Picking one of the crystals that contain antimony by its minimum direct gap

We have 15 crystals that contain antimony to choose from. We want one with a minimum direct gap of 1.48 eV, give or take 0.06 eV. Each candidate is calculated in turn with rev-vdW-DF2 in VASP. Here is the mean nearest-neighbour distance of each candidate, as found in earlier calculations.

```
candidate    structure  mean nearest-neighbour distance (Å)
GeBi2Sb2Te7       P3m1                                3.055
SnBi2Sb2Te7       P3m1                                3.098
GeBiSb3Te7        P3m1                                3.043
CuSn2SbF8         P4mm                                2.196
KSbO2             R-3m                                2.475
La2BeSb2Te       P-6m2                                2.756
YGe2SbTe5         P3m1                                2.980
YGeSb3Te7         P3m1                                3.015
SnBiSbTe4       P2_1/m                                3.074
ScGeSb3Te7        P3m1                                2.978
Sb4Te4SeS           Cm                                2.919
Ge2Sb2Se2S3       P3m1                                2.738
NbPb2SbO6         Pmm2                                2.063
GeSb2Te3Se          Pm                                2.926
Sb2O3             Pccn                                2.030
```

Earlier results give us a rule of thumb for crystals that contain antimony. When the mean nearest-neighbour distance is larger, the minimum direct gap is mostly smaller. This guides which candidate we try. Our first calculation is for SnBiSbTe4. It gives 0.21 eV. The result is too low. We move to a smaller mean nearest-neighbour distance and take CuSn2SbF8 (2.196 Å). It gives 1.67 eV. This is too high, so we go to a crystal with a larger mean nearest-neighbour distance. That is KSbO2, with 2.475 Å. Its result is 1.46 eV. This is the crystal we were looking for.